**Finding the strain along [0001] under uniaxial stress at which GePb2C (R3m) reaches a target mean nearest-neighbour distance**

Find the strain along [0001] under uniaxial stress at which GePb2C (R3m) has a mean nearest-neighbour distance of 2.411 Å, within 0.001 Å. The runs use PBEsol in GPAW. Runs are possible only at -0.75, 0, +0.75 and +1.5 %.

Run 1, at 0 %, gives 2.408 Å. With the value too low and given that stretching a crystal usually moves its atoms apart, the search moves to +1.5 %. Result: 2.414 Å. By a straight line through the last two runs, the target lies at about +0.75 %. Running +0.75 %, the closest available, yields 2.411 Å. This matches 2.411 Å within the tolerance, which ends the search.